Problem: determine the biaxial strain in the (001) plane that gives SeC2S2N2 (Pnma) an effective hole mass of 2.38 mₑ ± 0.02 mₑ. Method: rVV10, as run in the unnamed plane-wave code. The setting can take only the values 0, +1.2, +2.4 and +3.6 %, and each run uses one of these.

Starting at 0 %, the calculation gives 2.27 mₑ. Since the first run sat at the end of the available range and fell short of the target, the remaining candidates all lie on one side. +1.2 % is taken next and yields 2.37 mₑ. This meets the target: at +1.2 %, the value is 2.37 mₑ. The search took two runs.